The aim is to find, among 10 crystals of space group R3m, a crystal whose band gap is 3.0 eV within 0.2 eV. Each candidate is calculated in turn with HSE06 in VASP. All crystal structures had previously been relaxed using PBEsol. The candidates and their known mean atomic masses are listed below.

```
candidate	mean atomic mass (u)
CsS3I	71.20
GeSn3Te4	117.39
Ti3GeO8	28.69
Al4InSb5	83.15
KLaBrN	67.98
CsS3Cl	52.91
MgPbSeS	85.63
CsS3Br	61.80
YAl2InN4	39.21
Ga3PO7	32.01
```

The choice of candidates is guided by earlier results for crystals of space group R3m. In these, the band gap is mostly smaller when the mean atomic mass is higher. Candidate 1 is CsS3I. Its band gap is 2.5 eV. The value lies below the target. The next choice is CsS3Br, with a lower mean atomic mass of 61.80 u. It gives 2.6 eV. The result is below the target. A lower mean atomic mass is chosen next: CsS3Cl, with 52.91 u, which gives 2.9 eV. The result agrees with the target of 3.0 eV within the tolerance. This crystal is the one looked for.